To find where the minimum direct gap of SiGe2 (I4_1/amd) comes to 0.553 eV, within 0.020 eV, we vary the biaxial strain in the (001) plane and calculate each setting with PBE in CP2K. Each candidate setting must come from this list: 0, +1, +2 and +3 %.

At +2 %, the calculation returns 0.350 eV.

Too low. To find the direction, we add a run at +1 % and obtain 0.463 eV.

A straight line through the last two runs reaches the target at about +0.2 %. The nearest available setting is 0 %, and it gives 0.549 eV.

The value falls inside the tolerance around the target, which ends the search after three runs.

The table that follows brings the runs together in the order in which we performed them.

| strain (%) | minimum direct gap (eV) |
|---|---|
| 2 | 0.350 |
| 1 | 0.463 |
| 0 | 0.549 |